Crystals that contain antimony with a prescribed elastic constant C33

Task: find, among 9 crystals that contain antimony, a crystal whose elastic constant C33 is 112.50 GPa (tolerance 2.00 GPa). Method: PBE, program: VASP 6.6.1, one candidate per run. From earlier calculations, the mean nearest-neighbour distance of every candidate is known. The values are:

| candidate | structure | mean nearest-neighbour distance (Å) |
|---|---|---|
| GaIr2Sb | P-6m2 | 2.633 |
| Al4Sb3As | P3m1 | 2.615 |
| In2SbP | P3m1 | 2.662 |
| AlIn2SbAs2 | I-4m2 | 2.635 |
| AlGa4Sb5 | I-4m2 | 2.693 |
| ScAlSb2 | R3m | 2.741 |
| Ca4BiSbO | I4mm | 2.730 |
| Ga2InSbAs2 | P3m1 | 2.572 |
| GaAlSb2 | P-4m2 | 2.695 |

Earlier results for crystals that contain antimony show that those with a larger mean nearest-neighbour distance mostly have a lower elastic constant C33. This guides the choice of the next candidate.

For Ca4BiSbO, the first candidate, the calculated elastic constant C33 is 60.25 GPa. Since the value is below the target, we move to a smaller mean nearest-neighbour distance and take GaAlSb2, whose mean nearest-neighbour distance is 2.695 Å. The result is 74.46 GPa. The linear estimate from the last two results is a mean nearest-neighbour distance of about 2.601 Å. The closest remaining candidate is Al4Sb3As, at 2.615 Å, which gives 111.85 GPa. This crystal meets the target 112.50 GPa within the tolerance, so it is the one sought. The search ends after three runs.